The question was which of 9 sheets that contain gallium had a minimum direct gap of 1.67 eV, within 0.04 eV. It was answered by PBE+D3 calculations in GPAW, one candidate after another.

The table below lists the mean nearest-neighbour distance of the candidates, taken from earlier calculations.

```
candidate                     form  mean nearest-neighbour distance (Å)
GaS                   single layer                                 2.36
GaSe                  single layer                                 2.47
GaInTe2               single layer                                 2.70
GaInS2                single layer                                 2.45
GaInSeS                   4 layers                                 2.52
Ga2SeS                single layer                                 2.43
AlGaTe2                   2 layers                                 2.59
GaTe       turned 180°, Te over Te                                 2.57
GaN                   single layer                                 1.89
```

Among sheets that contain gallium, a larger mean nearest-neighbour distance mostly went with a smaller minimum direct gap in earlier results, and the search made use of this. The first candidate was GaS, with a minimum direct gap of 2.55 eV. The result was above the target, and the next candidate was chosen with a larger mean nearest-neighbour distance. This was GaInTe2 (2.70 Å), which gave 1.35 eV. From the last two results, a straight line pointed to a mean nearest-neighbour distance of about 2.61 Å. The remaining crystal closest to this was AlGaTe2, with 2.59 Å. Its result was 1.66 eV. This was the crystal that had been looked for, and the search ended after three runs.